Finding a crystal with a chosen ionisation energy among films that contain tellurium

I look for an ionisation energy of 5.27 eV, within 0.02 eV, among 8 films that contain tellurium. Each candidate is calculated separately with PBEsol in GPAW 26.7.0. I relaxed all crystal structures with r2SCAN before these calculations. Each candidate's band gap, taken from earlier calculations, is shown below.

| candidate | crystal structure | film | band gap (eV) |
|---|---|---|---|
| MgCd2Te2Se(010) | Cm | 6.7 Å | 1.8 |
| ZnHgTeSe(11-20) | P3m1 | 6.5 Å | 1.4 |
| Hg2TeS(11-20) | R3m | 4.4 Å | 1.4 |
| Cd3TeSeS(100) | Imm2 | 4.4 Å | 1.8 |
| Mg5Te3Se2(100) | C2/m | 9.2 Å | 1.5 |
| Zn2BeTeS2(010) | Imm2 | 5.9 Å | 1.1 |
| TiRuTe(110) | half-Heusler | 10.7 Å | 0.3 |
| Pb4TeSe2S(001) | C2/m | 21.3 Å | 0.6 |

Previous results for films that contain tellurium link band gap and ionisation energy. Those with a larger band gap mostly have a higher ionisation energy, and I choose on that basis.

The first calculation, for Zn2BeTeS2(010), gives 4.94 eV. Below target. The next choice is Mg5Te3Se2(100), with a larger band gap of 1.5 eV, giving 5.27 eV. That is the crystal sought. I needed two runs to find it.